The search concerns MgO2 (Pa-3) and asks which strain along [001] under uniaxial stress brings its maximum zone-centre phonon frequency without LO shift to 987.23 cm⁻¹, within 0.70 cm⁻¹. The answer is obtained from HSE06 calculations in the unnamed code. Calculations are available only at -3, -1.5, 0, +1.5 and +3 %.

At 0 %, the starting point, the calculation gives 981.54 cm⁻¹. The value is too low, and one run alone does not indicate the direction of change. A second run at -3 % is therefore made, giving 989.43 cm⁻¹.

A straight line through the last two runs reaches the target at about -2.2 %. The nearest available setting lies at -1.5 %, where the result is 985.71 cm⁻¹. No available setting meets the target. The results for the adjacent settings -3 % and -1.5 % bracket 987.23 cm⁻¹, yet both fall outside the tolerance. The nearest result is that of -1.5 %, namely 985.71 cm⁻¹, and a straight line between the two results reaches the target at roughly -2.1 %.

All runs are listed in the following table in the order of their execution.

```
strain (%),"max. phonon at Γ, no LO shift (cm⁻¹)"
0,981.54
-3,989.43
-1.5,985.71
```